For K2Te (antifluorite), the pressure is sought at which the minimum direct gap comes to 2.651 eV, with a tolerance of 0.030 eV. The runs are PBEsol calculations performed in VASP. Runs can be performed at 0, 1, 2, 3 and 4 GPa and at no other settings.

Starting at 4 GPa, the calculation returns 2.753 eV.

The search began at an extreme of the available settings. The value obtained there was too high, which leaves only settings on one side. Of these, 3 GPa is taken next and gives 2.644 eV.

The target, 2.651 eV, is thus reached within the tolerance after two runs.